The aim is to find the strain along [11-20] under uniaxial stress at which the bulk modulus of GaBP2 (R3m) reaches 105.3 GPa, within 0.8 GPa. This is determined by calculations with PBEsol in Quantum ESPRESSO 7.5. Results may be obtained at 0, +1.5, +3 and +4.5 %, but not at intermediate or other settings.

The search begins at 0 %, where the result is 111.8 GPa.

At the limit of the range the value obtained was higher than required. The search therefore moves inward to +3 %, for which the calculation gives 103.7 GPa.

Since the target falls between the values at 0 % and +3 %, a run is made at +1.5 %, which lies between these settings. It yields 107.8 GPa.

No setting was found. The results for +1.5 % and +3 % enclose the target of 105.3 GPa without either lying within the tolerance. A straight line between them meets the target at about +2.4 %. Of the two, +3 % gives the nearer value, 103.7 GPa.